### Determination of the strain along [010] under uniaxial stress that sets the transverse strain of Co2SiGe (P2_1)

This search looks for the strain along [010] under uniaxial stress that gives Co2SiGe (P2_1) a transverse strain of 0.31 %, allowing 0.03 %. All runs are done in VASP with PBE. For this search, runs are limited to -1, -0.5, +0.5 and +1 %.

The search starts at +1 %, which gives -0.30 %. With the result too low, the search turns to the side indicated by physics: a crystal that is stretched in one direction usually shrinks across it. Accordingly, -0.5 % is run next and returns 0.15 %. A straight line through the last two runs reaches the target at about -1.03 %. The nearest available setting is -1 %, which gives 0.31 %. The value is within the tolerance. The search ends.